We determine the pressure at which the volume per atom of Bi2S2O (P4/nmm) reaches 18.8 Å³, within 0.1 Å³, using CHGNet 0.3.0+D3(BJ) calculations in the chgnet package. Calculations are available only at 0, 2, 4 and 8 GPa.

A first run at 0 GPa returns 20.9 Å³. It is known that pressure lowers the volume per atom. As the result was too high, the search moved to 2 GPa and obtained 20.1 Å³. A straight line through the two most recent points meets the target near 5.3 GPa. The run at 4 GPa, the nearest possible setting, yields 19.6 Å³. A straight line through the last two runs reaches the target at about 7.2 GPa. The nearest available setting, 8 GPa, gives 18.7 Å³. The result meets the target of 18.8 Å³ within the tolerance, ending the search after four runs.